At which strain along [001] under uniaxial stress does Al6Sb3AsP2 (Cm) have a mean nearest-neighbour distance of 2.465 Å, to within 0.001 Å? We address this with PET-OMAD-S calculations in UPET 0.3.1. Only the settings -1.6, -0.8, 0, +0.8 and +1.6 % were available for the runs.

The first run, at 0 %, gives 2.461 Å. The result so far is too low. It is known that stretching a crystal usually moves its atoms apart. The next run therefore uses +1.6 %. It gives 2.470 Å. Fitting a straight line to the last two runs points to about +0.71 %. We take +0.8 % as the nearest option. The result is 2.465 Å. This value meets the target of 2.465 Å within the tolerance. The search is complete.